Target: band gap of 0.623 eV, tolerance 0.100 eV. Candidates: 14 crystals of space group P2_1/c. Method: PBE+D3(BJ). Program: VASP. Calculations are made one candidate at a time. Values of formation energy for all candidates are available from earlier calculations and are given in the table.

```
candidate  formation energy (eV/atom)
AgP2                          -0.0243
CuCl2                         -0.5104
AgSb2                          0.1418
K2GeBr6                       -1.3197
HfSe2                         -1.2290
SbAsO3                        -1.3103
VOF3                          -2.5889
SiS2                          -0.7484
SiSe2                         -0.3995
ZrS2                          -1.6544
Sb2O3                         -1.3647
AsPS3                         -0.2216
Te3Cl2                        -0.3487
P2Te3                          0.1878
```

Selection rule, valid for crystals of space group P2_1/c: a higher formation energy mostly indicates a smaller band gap, according to earlier results.

The search begins with AsPS3, which gives 1.625 eV. Since the value exceeds the target, the search moves to a higher formation energy. P2Te3, at 0.1878 eV/atom, gives 0.000 eV. Joining the last two results by a straight line gives a formation energy of about 0.0308 eV/atom for the target. The closest candidate left is AgP2, at -0.0243 eV/atom, which yields 0.564 eV. The value lies within the tolerance around the target of 0.623 eV, so this crystal is the one sought.